This search goes through 8 crystals that contain indium to find a band gap of 1.075 eV, within 0.090 eV. We calculate the band gap with MS2 in VASP for one crystal at a time. The crystal structures come from an earlier relaxation with PBE.

The table below lists the mean atomic mass of each candidate, which is already known:

| candidate | structure | mean atomic mass (u) |
|---|---|---|
| InBN2 | Cm | 38 |
| ScAl2InN4 | Pm | 34 |
| Sc4Al2InN7 | I4mm | 32 |
| In4Au3P7 | R3m | 91 |
| AlInAsP | R3m | 62 |
| NaIn | R-3m | 69 |
| LiInW2O8 | P2 | 51 |
| In2CO | P4/mmm | 64 |

Earlier results for crystals that contain indium show that those with a higher mean atomic mass mostly have a smaller band gap, and this guides the choice of the next candidate.

The search starts with ScAl2InN4, whose band gap comes out as 2.177 eV. The result lies above the target. We therefore turn to LiInW2O8, whose mean atomic mass of 51 u is higher, and obtain 3.094 eV. Here the rule of thumb fails: LiInW2O8 moves away from the target, which shows that the mean atomic mass is only part of the picture. A higher mean atomic mass should bring the value down, so we try NaIn (69 u) and find 0.000 eV. Since the value is too low, we choose AlInAsP, with a lower mean atomic mass of 62 u. The calculation gives 1.038 eV. This value meets the target of 1.075 eV, so the search has found its crystal.